# Biaxial strain in the (100) plane required for a given volume per atom in Ti4CN3 (Cmmm)

The biaxial strain in the (100) plane at which Ti4CN3 (Cmmm) attains a volume per atom of 9.69 Å³, within 0.01 Å³, is sought through calculations with PBE in VASP 6.6.1. The runs are restricted to -1, -0.5, 0, +0.5 and +1 %.

A first calculation at 0 % yields 9.73 Å³.

With the current value too high, the search moves to −0.5 %, because stretching a crystal usually gives it more volume. This setting gives 9.66 Å³.

Neither −0.5 % nor 0 %, adjacent among the available settings, gives a result within the tolerance of the target value, although the target of 9.69 Å³ lies between them. The best available is −0.5 %, at 9.66 Å³. The straight line joining the two results meets the target at about −0.29 %.